Which of 13 crystals of space group Pmn2_1 has a minimum direct gap of 1.738 eV within 0.100 eV? Minimum direct gap is calculated one candidate at a time with HSE06@PBE in GPAW. Prior structure relaxation: rev-vdW-DF2. Each candidate with its mean atomic mass, known beforehand:

\begin{tabular}{lr}
\hline
candidate & mean atomic mass (u) \\
\hline
Ge2PBr & 64 \\
Ge2NCl & 49 \\
SiSnS2F2 & 41 \\
SiSnSe2F2 & 57 \\
In2NCl & 70 \\
MgGeF4 & 29 \\
CdSnTeSe & 109 \\
WMoO6 & 47 \\
W2TeSe3 & 122 \\
SnPbTeSe & 133 \\
Ge2IN & 72 \\
SnO & 67 \\
Ga2NCl & 47 \\
\hline
\end{tabular}

In earlier results for crystals of space group Pmn2_1, mean atomic masses and minimum direct gaps mostly move in opposite directions: a higher mean atomic mass usually means a smaller minimum direct gap. This guides the choice.

First candidate: W2TeSe3, 1.453 eV. Since the target is undershot, the next candidate is CdSnTeSe, whose mean atomic mass is lower at 109 u, and it returns 1.034 eV. Against the rule of thumb, the result for CdSnTeSe moved away from the target. Mean atomic mass alone does not decide it. Search continues. Since the result falls short, the next pick has a lower mean atomic mass: Ge2IN at 72 u, yielding 1.433 eV. Below the target, so a lower mean atomic mass is tried next. Ge2PBr, at 64 u, gives 1.704 eV. Match found after four runs: this crystal meets 1.738 eV within tolerance.